Searching crystals that contain hydrogen for a wanted minimum direct gap

From 11 crystals that contain hydrogen, find one with a minimum direct gap of 2.35 eV, to within 0.10 eV. Candidates are calculated singly with PBEsol in GPAW 26.7.0. The crystal structures were relaxed beforehand with another method, PBE.

Already available for every candidate is its mean atomic mass:

| candidate | structure | mean atomic mass (u) |
|---|---|---|
| MoPbH2O6 | R-3 | 40.1 |
| Ta2AgHO6 | R3 | 56.7 |
| Rb2HCl | P4/mbm | 51.8 |
| Li2HCl | P4/mbm | 12.6 |
| KNaH2S2 | Pm | 21.4 |
| AlH3O3 | P2_12_12_1 | 11.1 |
| NaTeH6O6F | R3 | 18.1 |
| Sr2FeH6 | Fm-3m | 26.3 |
| InHF2 | P4/mmm | 38.5 |
| Tl2HCl | P4/mbm | 111.3 |
| K2HCl | P4/mbm | 28.7 |

Since earlier results for crystals that contain hydrogen mostly pair a higher mean atomic mass with a smaller minimum direct gap, this trend directs the search.

The first candidate is AlH3O3, with a minimum direct gap of 5.64 eV. That is too high, so a crystal with a higher mean atomic mass comes next: Ta2AgHO6, with a mean atomic mass of 56.7 u. It gives 2.34 eV. This is the crystal that was looked for, so the search ends here.